We looked for the shear strain between [1-100] and [0001] at which the minimum direct gap of PtS2 (CdI2 type) comes to 0.62 eV, give or take 0.01 eV. All runs were done with rVV10 in the unnamed code. We only have calculations at 0, +1.12, +2.25 and +3.38 %, so those are the settings to choose from.

Starting at 0 %, we get 0.69 eV.

An extreme setting was tried first. The value there is too high. Only one direction is left open. Setting +2.25 % is run next. It yields 0.62 eV.

This is close enough to the target of 0.62 eV, and the search ends after two runs.